We look for the biaxial strain in the (001) plane at which NaBr (rock salt) has a density of 3.00 g/cm³. A deviation of up to 0.01 g/cm³ is accepted. The calculations use PET-OMat-S in UPET. Calculations are available only at 0, +1.5, +3 and +4.5 %.

The first run is at +1.5 %. It gives 3.04 g/cm³.

At this point the value is too high. The relevant fact is that stretching a crystal usually lowers its density. This points to +4.5 % as the next setting. The run gives 2.90 g/cm³.

Drawing a straight line through the last two results gives about +2.4 % for the target. The nearest setting available is +3 %. It yields 2.97 g/cm³.

The search ends without a match. The target 3.00 g/cm³ falls between the results of the neighbouring settings +1.5 % and +3 %. Neither lies within the tolerance. The best of the two is +3 %, at 2.97 g/cm³. Interpolating linearly, the target would be reached near +2.4 %.